# The mean nearest-neighbour distance of crystals of space group Imm2 and the selection of a candidate

Calculations with PBE in the unnamed code are used, one candidate at a time, to find which of 15 crystals of space group Imm2 has a mean nearest-neighbour distance of 2.83 Å to within 0.04 Å. The following table gives the known mean atomic mass of every candidate.

| candidate | mean atomic mass (u) |
|---|---|
| GeBi2Te2S2 | 115.7 |
| ZnCd4S5 | 67.5 |
| Si5Ge10Sn | 61.6 |
| In5AsP4 | 77.3 |
| TaNbN2 | 75.5 |
| CsKBa4As2Br4 | 99.2 |
| Si7Ge3 | 41.4 |
| Si3Ge3N8 | 29.6 |
| Ti4MoCN4 | 35.5 |
| Ga3Sb2As | 87.9 |
| SiC | 20.0 |
| CdHgPb3Se5 | 132.9 |
| HfNbSnO6 | 54.0 |
| HfSi2SnO8 | 40.1 |
| BaCaRu2O6 | 47.6 |

Within crystals of space group Imm2, earlier results show that the mean nearest-neighbour distance is mostly larger where the mean atomic mass is higher. This tendency guides the selection.

First, HfSi2SnO8 is calculated, giving a mean nearest-neighbour distance of 1.82 Å. The result is too low, so the next candidate should have a higher mean atomic mass: GeBi2Te2S2, at 115.7 u, which gives 2.70 Å. A straight line through the last two results puts the target at a mean atomic mass of about 126.9 u. Of the candidates left, CdHgPb3Se5 comes nearest at 132.9 u, and it gives 2.83 Å. Here the tolerance is met, and this crystal is the one that was looked for.